The aim here is to find the biaxial strain in the (0001) plane that gives VB2 (P6/mmm) a minimum optical phonon frequency of 481.24 cm⁻¹ within 1.00 cm⁻¹. All calculations were done with PBE in VASP. Only -3, -2, -1 and 0 % can be used as settings.

A first run at -1 % results in 477.48 cm⁻¹.

The value is too low. Since one run alone does not indicate the direction, I tried -2 % next and obtained 483.87 cm⁻¹. The search ends without a setting inside the tolerance. Settings -2 % and -1 % are neighbours and bracket the target of 481.24 cm⁻¹, yet both miss it. I report -2 % as the closest, giving 483.87 cm⁻¹, and a linear interpolation between -2 % and -1 % places the target at roughly -1.6 %.